### Finding the biaxial strain in the (0001) plane that gives WSe2 (P6_3/mmc) a chosen band gap

Calculations with HSE06@PBE in GPAW are used to find out at which biaxial strain in the (0001) plane the band gap of WSe2 (P6_3/mmc) equals 1.245 eV, within 0.002 eV. A relaxation with PBE+D3(BJ) preceded these calculations and provided the crystal structures. Only the following settings are available for runs: 0, +1.5, +3 and +4.5 %.

We begin at 0 % and obtain 1.262 eV. The result at the extreme setting exceeds the target, which leaves settings on a single side. Of these, +1.5 % is the next to run, and it returns 1.246 eV. This result is close enough to the target of 1.245 eV, and we stop here after two runs.